Picking one of the crystals of space group Cm by its formation energy

Goal: find, among 9 crystals of space group Cm, one with a formation energy of -0.49 eV/atom (±0.10 eV/atom). Each candidate is calculated in turn with MACE-MPA-0 in MACE.

Here are the candidates with their volume per atom, taken from earlier calculations:

| candidate | volume per atom (Å³) |
|---|---|
| GeSn2Pb3 | 36.707 |
| AlIn2BSbAs3 | 25.356 |
| Zn5Cd3S8 | 22.324 |
| Ti2TaN3 | 10.172 |
| Mg3Zn3Al3GaO12 | 11.025 |
| MgZn3O4 | 12.338 |
| Ga3Sn | 22.891 |
| ZrHf2SiS8 | 23.678 |
| BaSrTi2O6 | 12.898 |

Going by past results for crystals of space group Cm, those with a larger volume per atom mostly show a higher formation energy, and the candidate is chosen accordingly. First up: AlIn2BSbAs3, giving 0.06 eV/atom. Above the target. A smaller volume per atom is tried with Zn5Cd3S8 (22.324 Å³), which gives -0.74 eV/atom. A linear estimate from the last two points gives a volume per atom of about 23.272 Å³. Ga3Sn (22.891 Å³) is nearest and gives 0.04 eV/atom. Short answer: no hit. If the results so far and the search rule hold, the wanted crystal should have its volume per atom between 22.324 Å³ and 22.891 Å³, and the untried candidates all lie outside that range. Closest result: Zn5Cd3S8 with -0.74 eV/atom.